## Screening crystals that contain gallium by band gap

The band gap should be 1.14 eV, within 0.10 eV. Candidates: 15 crystals that contain gallium, calculated in turn with WC in Quantum ESPRESSO 7.5. The calculations used structures previously relaxed with PBEsol.

Each candidate's mean atomic mass is known in advance, as follows:

| candidate | mean atomic mass (u) |
|---|---|
| Al2GaN3 (Immm) | 27.62 |
| GaInBiP (Cm) | 106.12 |
| AlGa2SbAs2 (I-4m2) | 73.01 |
| KGaSiO4 (P6_3) | 28.70 |
| GaInSb2 (P-4m2) | 107.02 |
| InGaZnO4 (R3m) | 44.85 |
| MgGaInO4 (R3m) | 38.98 |
| YGa4BN6 (P3m1) | 38.55 |
| NaGaO2 (R-3m) | 31.18 |
| La2TiGaO6 (P4/mmm) | 49.14 |
| GaP (zinc blende) | 50.35 |
| GaBSb2 (P3m1) | 81.01 |
| GaAl3N4 (I-42m) | 25.84 |
| GaInCdO4 (R3m) | 51.56 |
| GaBAs2 (R3m) | 57.59 |

The choice of candidates follows a trend seen earlier for crystals that contain gallium. Those with a higher mean atomic mass mostly have a smaller band gap.

GaInSb2 is calculated first and gives 0.00 eV. The result is too low. Moving to a lower mean atomic mass, AlGa2SbAs2 at 73.01 u gives 0.22 eV. To bring the value up, GaBAs2 is chosen for its lower mean atomic mass (57.59 u). Result: 0.23 eV. Below target. Next is MgGaInO4, with a lower mean atomic mass of 38.98 u: 2.03 eV. A linear estimate puts the target at a mean atomic mass of about 48.18 u. La2TiGaO6 comes nearest with 49.14 u and yields 0.00 eV. Linear estimate: target near mean atomic mass 43.43 u. InGaZnO4, at 44.85 u, is closest among those left and gives 1.13 eV. This crystal matches the target within the tolerance, which ends the search after six runs.